Calculations with PBE in SIESTA are used to find the strain along [001] under uniaxial stress at which the band gap of SiO2 (Fd-3m) comes to 5.881 eV, within 0.008 eV. The available runs cover 0, +1.2, +2.4 and +3.6 % and nothing in between.

Starting from 0 %, the calculation gives 5.918 eV.

The search began at one boundary of the settings, where the value proved too high. Moving to the only side left, it tries +1.2 % and finds 5.882 eV.

This result falls inside the tolerance, and the search stops here.